# Matching a target density of W2MoO9 (Cmmm) through adjustment of the biaxial strain in the (001) plane

For W2MoO9 (Cmmm), the biaxial strain in the (001) plane is to be found at which the density equals 5.40 g/cm³ within 0.01 g/cm³. To this end, a series of calculations is performed in VASP with PBE. Runs were possible at 0, +0.75, +1.5 and +2.25 % only, and the discussion below is confined to these settings.

A first run is made at 0 %, yielding 5.48 g/cm³. At +1.5 %, the calculation gives 5.33 g/cm³. This setting was selected because the preceding value was too high and because stretching a crystal usually lowers its density. Drawing a straight line through the two most recent results, the target would be met at approximately +0.80 %. The calculation is therefore made at +0.75 %, the nearest available setting, and gives 5.40 g/cm³. With this result, the target of 5.40 g/cm³ is met within the tolerance, and the search concludes after three runs.